We want the biaxial strain in the (110) plane at which AlP (zinc blende) has a maximum zone-centre phonon frequency without LO shift of 412.7 cm⁻¹, give or take 2.0 cm⁻¹. To find it we run SevenNet-l3i5+D3(BJ) calculations with SevenNet 0.13.0. We're limited here, because the only settings available for a run are -2.4, -1.2, 0, +1.2 and +2.4 %.

Our opening run at 0 % yields 408.9 cm⁻¹. Too low, but one run alone doesn't show the direction, so we try +2.4 % next and get 394.8 cm⁻¹.

Following a straight line through the last two results lands us near −0.6 %. Running at the closest setting, −1.2 %, we get 418.3 cm⁻¹. Here the search ends without a setting that works. The target of 412.7 cm⁻¹ lies between the results for −1.2 % and 0 %, which are neighbours among the available settings, but neither result is within the tolerance. The closer of the two is 0 %, with 408.9 cm⁻¹, and a straight line between the two results would reach the target at about −0.5 %.